Using VASP 6.6.1 with LAK, we go through 12 crystals of two elements, one at a time, to find a density of 7.15 g/cm³ within 0.50 g/cm³.

Here are the candidates together with their known mean atomic mass.

```
candidate	mean atomic mass (u)
BaO2 (Pnma)	56.4
MoC (rock salt)	54.0
HfIr3 (Cu3Au type)	188.8
Li3In2 (R-3m)	50.1
GaRu (CsCl type)	85.4
CdSe (wurtzite)	95.7
TaN (P-62m)	97.5
PtMo (Pmma)	145.5
NbMo (Cmmm)	94.4
WO3 (ReO3 type)	58.0
TaW (Cmmm)	182.4
VMo (CsCl type)	73.4
```

For crystals of two elements, earlier results suggest a simple guide: a higher mean atomic mass usually comes with a higher density.

We start with GaRu, whose density comes out as 10.08 g/cm³. That is too high, so the next candidate should have a lower mean atomic mass: WO3, with 58.0 u. It gives 6.93 g/cm³. This crystal is the one we were looking for, and the search stops here.